The search concerned 9 crystals that contain aluminium. A band gap of 1.0 eV, with a tolerance of 0.1 eV, was to be found, and the candidates were calculated one at a time at the HSE06@PBE level with GPAW 26.7.0. Prior to these calculations, the structures were relaxed with PBE+D3(BJ).

The mean atomic mass was available for every candidate in advance and is tabulated below.

| candidate | mean atomic mass (u) |
|---|---|
| Al2Ga2In4Se5S3 (Pm) | 71 |
| AlInTe2 (P-6m2) | 99 |
| AlBPN (R3m) | 21 |
| AlBiO3 (cubic perovskite) | 57 |
| AlB2N3 (Amm2) | 15 |
| Al2SeS (P2_1/m) | 41 |
| Al2GaBN4 (Pmm2) | 24 |
| AlBr3 (C2/m) | 67 |
| AlHO2 (Pnma) | 15 |

Since, for crystals that contain aluminium, a higher mean atomic mass has mostly been accompanied by a smaller band gap in earlier results, candidates are chosen with this in view.

The first candidate was AlB2N3, for which a band gap of 3.9 eV was obtained.

A result above the target was obtained, so AlBiO3 was selected, having a higher mean atomic mass of 57 u. The calculation gave 3.0 eV.

The value exceeds the target. Accordingly, AlInTe2, whose mean atomic mass is higher at 99 u, was calculated next and yielded 1.0 eV.

This crystal is therefore the one that was sought, and the search is ended.